To find which of 11 crystals of the 2H-MoS2 type reaches a shortest interatomic distance of 3.27 Å within 0.03 Å, the candidates are calculated one after another with the unnamed plane-wave code at the PBE+D3(BJ) level.

For all candidates the mean atomic mass is available in advance, as the following table shows.

| candidate | mean atomic mass (u) |
|---|---|
| WS2 | 83 |
| GeS2 | 46 |
| PtSe2 | 118 |
| SiS2 | 31 |
| MoTe2 | 117 |
| SnSe2 | 92 |
| PbI2 | 154 |
| SnS2 | 61 |
| MoS2 | 53 |
| WSe2 | 114 |
| HgI2 | 151 |

Earlier results for crystals of the 2H-MoS2 type point to a common trend: where the mean atomic mass is higher, the shortest interatomic distance is mostly larger as well. This relation guided the choice of candidates. The first calculation, for HgI2, returns 3.07 Å. As the result falls short of the target, the search turns to a crystal with a higher mean atomic mass, namely PbI2 (154 u), and obtains 3.26 Å. As this result meets the target within the tolerance, this crystal is the one being looked for, and the search was complete after two runs.